**Which biaxial strain in the (0001) plane gives the wanted band gap for Sc4GeTe7 (P-3m1)**

At which biaxial strain in the (0001) plane does the band gap of Sc4GeTe7 (P-3m1) equal 0.400 eV, within 0.009 eV? Calculations with LDA (VWN) in FLEUR settle it. All structures had first been relaxed with rev-vdW-DF2. The search is limited to -1.6, -0.8, 0, +0.8 and +1.6 %. Runs cannot be made at any other setting.

The search starts at 0 %. The result is 0.349 eV.

The value is below the target. One run does not show which way to go. So a second run is made at −0.8 %, giving 0.308 eV.

A straight line through the last two runs reaches the target at about +1.00 %. The nearest available setting is +0.8 %. It gives 0.401 eV.

This lies within the tolerance. The search took three runs.